### Finding the biaxial strain in the (001) plane that gives Sn (I4_1/amd) a chosen density

This section follows a search for the biaxial strain in the (001) plane at which the density of Sn (I4_1/amd) equals 7.154 g/cm³ within 0.009 g/cm³, using PBEsol in VASP 6.6.1. Runs exist for 0, +0.8, +1.6 and +2.4 % and for no other settings, so the question has to be answered on this grid.

At 0 %, the starting point, the result is 7.333 g/cm³.

Our current result is too high. We know from physics that stretching a crystal usually lowers its density. This points to +1.6 % as the next setting, and the calculation gives 7.223 g/cm³.

Drawing a straight line through the last two results, we expect the target near +2.60 %. We run the closest available setting, +2.4 %, and obtain 7.154 g/cm³.

This result is close enough to the target of 7.154 g/cm³, and the search stops after three runs.

For reference, the runs described in this section are gathered below, listed in the order in which they were performed.

```
strain (%)  density (g/cm³)
0                     7.333
1.6                   7.223
2.4                   7.154
```